Selection from crystals that contain gallium by band gap

Calculations with PBEsol+D3(BJ) in VASP are performed on one candidate at a time to find which of 10 crystals that contain gallium has a band gap of 1.328 eV, within 0.050 eV. The calculations were carried out on structures that had already been relaxed with r2SCAN.

The following table gives the mean atomic mass of every candidate, which is known in advance.

| candidate | structure | mean atomic mass (u) |
|---|---|---|
| La2GaIn | P4/mmm | 116 |
| Ga5AsP4 | Imm2 | 55 |
| Ga2InSb2P | P3m1 | 88 |
| GaIn5BiP5 | Pmm2 | 84 |
| AlGaSe3 | C2/m | 67 |
| Al3GaO6 | R-3 | 25 |
| GaIn5AsP5 | Pmm2 | 73 |
| AlGaIn2Sb3As | Cm | 96 |
| InGaZnO4 | R3m | 45 |
| GaIn3S6 | R3 | 61 |

For crystals that contain gallium, it is known from earlier results that the band gap is mostly smaller where the mean atomic mass is higher. This relation served as a guide in the search.

The first candidate is GaIn5AsP5, for which a band gap of 0.368 eV is obtained. This result is too low, so a crystal with a lower mean atomic mass is taken next: Ga5AsP4, with a mean atomic mass of 55 u. It gives 1.332 eV. This crystal is therefore the one that was sought, and the search was concluded after two runs.